## A target strain normal to the plane for Ge3C (C2/m): search over the biaxial strain in the (010) plane

The biaxial strain in the (010) plane is sought at which the strain normal to the plane of Ge3C (C2/m) reaches -1.4 %, within 0.2 %. This is answered by calculations with SevenNet-0 in SevenNet. Available settings: -2, -1, +1 and +2 %. No other settings can be run.

At -2 %, a first value of 1.8 % is obtained. The present value is too high. The side to search is set by a known relation: a crystal that is stretched in a plane usually gets thinner across it. Accordingly -1 % is used. It yields 0.9 %. A straight line through the last two runs reaches the target at about +1.6 %. The nearest available setting is +2 %. It gives -1.9 %. The last two runs are joined by a straight line. It meets the target at about +1.5 %. At +1 %, the nearest setting, -1.0 % is found. Between +1 % and +2 %, no further settings are available. The target of -1.4 % falls between their results, but neither is within the tolerance. The closer value, -1.0 %, is given by +1 %. By a straight line between the two results, the target would be reached at about +1.4 %.